**Data on ScAl2InN4 (P2/m): biaxial strain in the (001) plane and the resulting mean nearest-neighbour distance**

Runs with PET-OMat-S in UPET are used to find the biaxial strain in the (001) plane at which ScAl2InN4 (P2/m) has a mean nearest-neighbour distance of 2.134 Å, to within 0.002 Å. Calculations are available only at the following settings: -2, -1, 0, +1 and +2 %.

A first calculation at 0 % gives 2.122 Å. It is known that stretching a crystal usually moves its atoms apart. With the current value too low, the next run therefore uses +2 % and returns 2.146 Å.

A linear estimate from the last two runs puts the target at about +1.0 %. The closest setting available is +1 %, and it gives 2.134 Å. That is close enough to 2.134 Å, and no further runs are made. In total three runs were needed.